## Tuning the uniaxial stress of ScNbFe2Mo2 (Imm2) by strain along [010] under uniaxial stress

This brief looks for the strain along [010] under uniaxial stress at which ScNbFe2Mo2 (Imm2) has a uniaxial stress of 0.50 GPa, to within 0.10 GPa. The calculations use SevenNet-l3i5 and are run with SevenNet. For reference, the available settings are -1, -0.5, +0.5 and +1 %, and no others.

Starting at +1 %, the calculation gives 1.07 GPa. The value so far is too high. Since more stretching needs more tensile stress, the next run moves to +0.5 %, which gives 0.54 GPa. This lies within the tolerance, so the search ends after two runs.